**ZnO (zinc blende): finding the strain along [111] under uniaxial stress that gives the wanted mean nearest-neighbour distance**

This search looks for the strain along [111] under uniaxial stress giving ZnO (zinc blende) a mean nearest-neighbour distance of 1.969 Å, with a tolerance of 0.001 Å. Each run is a PBEsol calculation in VASP 6.6.1. The set-up allows -3, -1.5, 0, +1.5 and +3 % only, so any answer has to come from one of these.

First run at 0 %: 1.974 Å. Current result too high. Physically, stretching a crystal usually moves its atoms apart. That points towards -3 %, which returns 1.966 Å. The last two runs, joined by a straight line, point to roughly -1.9 %. Running at -1.5 %, the nearest available, gives 1.969 Å. This meets the target of 1.969 Å to within the tolerance, and the search ends.